At which thickness of a hydrogen-capped film with (111) faces does the ionisation energy of C (diamond) come to 4.099 eV, within 0.020 eV? We settle this by calculations with HSE06@PBE in GPAW. These calculations start from structures previously relaxed with PBEsol. Calculations are available only at the following settings: 6.2, 8.2, 10.3 and 12.3 Å.

Starting at 8.2 Å, the result is 4.266 eV. The value is above the target, but a single run does not show the direction, so we try 12.3 Å next and obtain 4.100 eV. This is close enough to 4.099 eV to end the search, which took two runs in total.